Finding the biaxial strain in the (001) plane that gives FeAg2SnS4 (Fmm2) a set mean nearest-neighbour distance

We sought the biaxial strain in the (001) plane at which the mean nearest-neighbour distance of FeAg2SnS4 (Fmm2) reached 2.3698 Å to within 0.0008 Å, using SevenNet-0 calculations in SevenNet. Only the settings -2, -1, 0 and +1 % were accessible to the calculations.

At 0 %, the first result was 2.3752 Å.
The value was too high. Since stretching a crystal usually moves its atoms apart, the next run used -2 %, which gave 2.3640 Å.
A linear estimate from the last two runs put the target near -1.0 %, so we ran at -1 %, the closest setting available. It gave 2.3701 Å.
The value was within the tolerance, which ended the search.